## Finding a crystal with a given ionisation energy among films that contain arsenic

The question here is which of 12 films that contain arsenic has an ionisation energy of 4.94 eV, within 0.03 eV. The ionisation energy is calculated with revTPSS in VASP 6.6.1, one candidate at a time. All crystal structures were first relaxed with PBE, and the calculations were then done on those structures.

We already have the band gap of every candidate from earlier calculations. These values are:

| candidate | crystal structure | film | band gap (eV) |
|---|---|---|---|
| Al4SbAs2P(11-20) | R3m | 8.2 Å | 0.98 |
| AlAs(110) | zinc blende | 22.3 Å | 1.01 |
| Al2AsP(11-20) | R3m | 9.9 Å | 0.89 |
| CaMg2BiAs(11-20) | – | 10 Å, As at the surface | 0.82 |
| AlGa2Sb2As(100) | Imm2 | 8.6 Å | 0.55 |
| AlIn2AsP2(11-20) | P3m1 | 8.3 Å | 1.40 |
| Al5AsP4(100) | I-4 | 17.6 Å | 0.61 |
| Ga3InAs4(010) | Cm | 6.2 Å | 0.95 |
| Al2SbAs(100) | P-4m2 | 14.8 Å | 0.53 |
| AlGa2As3(010) | Imm2 | 18.3 Å | 0.95 |
| Al3As2N(100) | I-4m2 | 9.4 Å | 0.46 |
| B2SbAs(11-20) | R3m | 7.2 Å | 0.37 |

For films that contain arsenic, earlier results suggest that a larger band gap usually comes with a higher ionisation energy, and the search follows this. The search begins with AlIn2AsP2(11-20), and the result is 5.33 eV. Since the result exceeds the target, the next choice is AlAs(110), whose band gap of 1.01 eV is smaller. It yields 5.42 eV. Contrary to the rule of thumb, AlAs(110) takes us further from the target. The band gap clearly does not decide everything, and we carry on. Since the result exceeds the target, the next choice is Al5AsP4(100), whose band gap of 0.61 eV is smaller. It yields 5.18 eV. The result lies above the target, so the search moves to a smaller band gap. Al2SbAs(100), at 0.53 eV, gives 4.95 eV. The search therefore ends with this crystal.